### Screening crystals of space group C2/m that contain nitrogen for a target electronic permittivity

One at a time, candidates from 11 crystals of space group C2/m that contain nitrogen are calculated with PBEsol in VASP 6.6.1, until one shows an electronic permittivity of 4.356 within 0.300. Earlier calculations give the band gap of each candidate, as listed below.

| candidate | band gap (eV) |
|---|---|
| ScGa2In3N6 | 1.1 |
| NaN3 | 3.9 |
| Ca2MgC3N6 | 3.6 |
| Sc2GaIn3N6 | 1.6 |
| Sc2Ga2InN5 | 1.9 |
| Y2C3N6 | 2.4 |
| Sc4AlGaN6 | 0.6 |
| CaCd2C3N6 | 2.6 |
| ScAl5N6 | 2.5 |
| TiMoN2O2 | 1.5 |
| K2NaN9 | 4.3 |

In earlier results for crystals of space group C2/m that contain nitrogen, band gap and electronic permittivity have mostly moved in opposite directions, a larger band gap going with a lower electronic permittivity. This helps decide which candidate to try. The search starts with ScGa2In3N6, whose electronic permittivity comes out as 9.732. Since the value is too high, the search turns to a larger band gap, choosing Ca2MgC3N6 (3.6 eV). It gives 3.449. To bring the value up, a crystal with a smaller band gap is chosen: CaCd2C3N6, at 2.6 eV. It gives 4.181. That matches the target of 4.356, and the search stops with this crystal.